## The volume per atom of CdAg3 (P6_3/mmc) and the strain along [0001] under uniaxial stress needed to hit the target

My goal was a volume per atom of 18.132 Å³ for CdAg3 (P6_3/mmc), within 0.010 Å³, by adjusting the strain along [0001] under uniaxial stress. I did the calculations in SIESTA at the PBE level. Any run I do has to be at one of -1.5, -0.75, 0, +0.75 and +1.5 %, as no other settings are possible.

Starting at 0 %, I got a value of 18.237 Å³.
The value so far was too high. Since stretching a crystal usually gives it more volume, I knew which side to go to, and the next run at -0.75 % gave 18.185 Å³.
The last two runs, joined by a straight line, point to about -1.51 %. I went with -1.5 %, the closest I could do, which gave 18.136 Å³.
This meets the target of 18.132 Å³ within the tolerance, and I ended the search after three runs.